# Finding the share of Ga replaced by Al that gives Ga2O3 (R-3c) a chosen band gap

The band gap of Ga2O3 (R-3c) is to be brought to 3.751 eV, within 0.100 eV, by choosing the share of Ga replaced by Al. PBEsol calculations in Quantum ESPRESSO are used. The possible settings are 0, 25, 50, 75 and 100 %. Values between them were not calculated.

The first run is made at 100 %. The result is 6.134 eV. A result that is too high at an extreme setting leaves settings on one side only. The search therefore continued with 50 %. This run gave 3.955 eV.

The last run came closer without reaching the target. The search continues to 25 %. This yields 3.377 eV. No available setting met the tolerance. The target of 3.751 eV lies between the results for 25 % and 50 %, but neither is close enough. The closer result came from 50 %, with 3.955 eV. A straight line between the two results reaches 3.751 eV at about 41 %.